We have 11 crystals that contain niobium to choose from. We want one with a Debye temperature of 310 K, give or take 10 K. Each candidate is calculated in turn with AM05 in SIESTA. We already know the volume per atom of each candidate from earlier calculations:

```
candidate         structure  volume per atom (Å³)
NbP                  I4_1md                  15.5
Ba2NbAlO6             Fm-3m                  12.6
Nb2O5                  C2/m                  14.0
Li2TaNbO6                R3                  10.7
NbCu3Se4              P-43m                  22.6
BaNbO3     cubic perovskite                  13.6
NbCu3S4               P-43m                  20.5
NbCu3Te4              P-43m                  26.2
TaNbC2               P4/mmm                  10.9
NbNiSi         half-Heusler                  14.7
NbAs                 I4_1md                  17.3
```

Earlier results give us a rule of thumb for crystals that contain niobium. When the volume per atom is larger, the Debye temperature is mostly lower. This guides which candidate we try.

The first candidate is Nb2O5. Its Debye temperature comes out as 347 K. Too high. The next candidate should have a larger volume per atom. We choose NbP, whose volume per atom is 15.5 Å³, and get 550 K. NbP moved us away from the target. The volume per atom alone does not decide the result. The search continues. We are above the target. So we look for a larger volume per atom. NbCu3Te4, at 26.2 Å³, gives 207 K. From the last two results, a straight line points to a volume per atom of roughly 23.0 Å³. We take NbCu3Se4, with 22.6 Å³, as the closest. It gives 235 K. We are below the target. So we look for a smaller volume per atom. NbCu3S4, at 20.5 Å³, gives 306 K. That is close enough to 310 K. This crystal is the one we wanted.